Which share of Si replaced by Bi gives Ti3PdSi4 (Pm) a lattice parameter c of 6.77 Å, to within 0.03 Å? optB88-vdW runs in CP2K 2026.2 settle this. Runs are possible only at the following settings: 0, 6.25, 12.5 and 25 %.

At 0 % the first run gives 6.64 Å. Since the first run sat at one end of the range and came out too low, only the settings on the opposite side are left. 6.25 % is next and gives 6.78 Å.

That is within the tolerance. The search stops here, after two runs. Exactly 6.77 Å would lie at about 5.80 %, by interpolation between runs.